### Finding the strain along [11-20] under uniaxial stress that gives MgZn4S5 (R3m) a target minimum direct gap

At what strain along [11-20] under uniaxial stress does the minimum direct gap of MgZn4S5 (R3m) reach 4.13 eV, within 0.01 eV? We answer this with PBE0 calculations in VASP 6.6.1. All structures were relaxed with r2SCAN before these calculations. The settings open to us are limited to -3.6, -2.4, -1.2 and 0 %.

Starting at 0 %, we obtain 4.15 eV. Starting from an extreme setting gave a value above the target. That leaves only the settings on one side, and −2.4 % comes next, at 4.08 eV. Drawing a straight line through the last two results suggests about −0.7 %. The nearest setting we can use is −1.2 %, giving 4.13 eV. This is close enough to 4.13 eV, and the search ends after three runs.